We look for the crystal among 14 crystals of space group R3m whose minimum direct gap is 0.581 eV, within 0.090 eV, and calculate the minimum direct gap of one candidate at a time with PBE+D3(BJ) in Quantum ESPRESSO. Previous calculations fix the mean nearest-neighbour distance of every candidate. The table below gathers these results.

| candidate | mean nearest-neighbour distance (Å) |
|---|---|
| MgHgTeSe | 2.6811 |
| AlBSbP | 2.1439 |
| BiSb3S6 | 2.7216 |
| RbClO3 | 1.8221 |
| GaBSbP | 2.1361 |
| AlInSbP | 2.4809 |
| InBSbP | 2.1892 |
| InBi2SbS6 | 2.7028 |
| AlInO3 | 1.9877 |
| InSbS3 | 2.6373 |
| LiNO3 | 1.4106 |
| CdZnS2 | 2.3766 |
| AgAsNF | 2.2288 |
| LiAsNF | 1.8929 |

Earlier results indicate that, within crystals of space group R3m, the minimum direct gap is mostly smaller where the mean nearest-neighbour distance is larger. This trend guides the selection. The search starts with AlBSbP, whose minimum direct gap comes out at 1.540 eV. Since the value is too high, the search moves to CdZnS2, whose mean nearest-neighbour distance is larger at 2.3766 Å. Its result is 1.349 eV. The value lies above the target, and InSbS3, with a larger mean nearest-neighbour distance of 2.6373 Å, comes next. The calculation yields 0.823 eV. That is too high, so the next candidate has a larger mean nearest-neighbour distance: InBi2SbS6, at 2.7028 Å. It gives 0.623 eV. With this result, the search has found the crystal it looks for.